Solving for the strain along [100] under uniaxial stress at which SnO2 (rutile) reaches a target uniaxial stress

At which strain along [100] under uniaxial stress does the uniaxial stress of SnO2 (rutile) come to −0.9 GPa, within 0.2 GPa? We answer this with PW91 calculations in VASP 6.6.1. Only the following settings can be computed: -1.5, -0.75, +0.75 and +1.5 %.

The first run is at +1.5 %. It gives 1.7 GPa. The value so far is too high. We know that more stretching needs more tensile stress. The next setting is therefore +0.75 %. It gives 0.8 GPa.

From the last two runs, a straight line gives about −0.67 %. We take −0.75 %, the nearest setting. It returns −0.8 GPa. This matches the target of −0.9 GPa within the tolerance. The search ends after three runs.